**Target uniaxial stress of Al4SbAs2P (Pmm2) and the corresponding strain along [001] under uniaxial stress**

The question is at which strain along [001] under uniaxial stress the uniaxial stress of Al4SbAs2P (Pmm2) comes to 0.306 GPa, within 0.070 GPa. It was answered by calculations with PBEsol using VASP. Calculations can be performed only at the following settings: -1, -0.5, +0.5 and +1 %.

At +1 %, the first calculation yielded 0.682 GPa.
Because more stretching needs more tensile stress, a value that is too high indicates on which side the next setting should lie. Accordingly, −0.5 % was tried, with a result of −0.328 GPa.
According to a straight line through the two latest results, the target lies at about +0.44 %. At +0.5 %, the nearest possible setting, 0.337 GPa was obtained.
This result is within the tolerance, so the search was concluded.